## On the pressure at which ZnSnO3 (C2/m) attains a prescribed lattice parameter c

Calculations with UPET, using PET-MAD-S 1.6, are employed to determine the pressure at which the lattice parameter c of ZnSnO3 (C2/m) equals 5.945 Å to within 0.007 Å. Calculations are, however, available only at 0, 1.5, 3 and 6 GPa, so the answer must be drawn from these settings alone.

The calculation at 0 GPa returns 6.079 Å. 3 GPa is the setting taken next. The reasoning is straightforward: the value is at present too high, and pressure usually shortens the lattice parameters. At 3 GPa the calculation gives 6.015 Å.

Taking the last two results to lie on a straight line gives an estimate of about 6.3 GPa, and the run is made at the nearest available setting, 6 GPa. It gives 5.948 Å. This agrees with the target of 5.945 Å to within the tolerance, and the search ends after three runs.

The table that follows sets out all of these runs in the sequence in which they were performed.

```
pressure (GPa),c (Å)
0,6.079
3,6.015
6,5.948
```